### Biaxial strain in the (001) plane required for a target mean nearest-neighbour distance in Ti3Al2Ni3 (Pm)

For Ti3Al2Ni3 (Pm), the biaxial strain in the (001) plane is sought at which the mean nearest-neighbour distance equals 2.5018 Å to within 0.0020 Å. The runs are done with SevenNet-0 in SevenNet. Runs are available only at -1, 0, +1 and +2 %.

At 0 %, the first result is 2.5141 Å.
It is known that stretching a crystal usually moves its atoms apart. The value so far being too high, -1 % was chosen next and gave 2.5008 Å.
At -1 %, the value 2.5008 Å lies within the tolerance, and the search ends after two runs.
By interpolation, the value of exactly 2.5018 Å corresponds to about -0.92 %.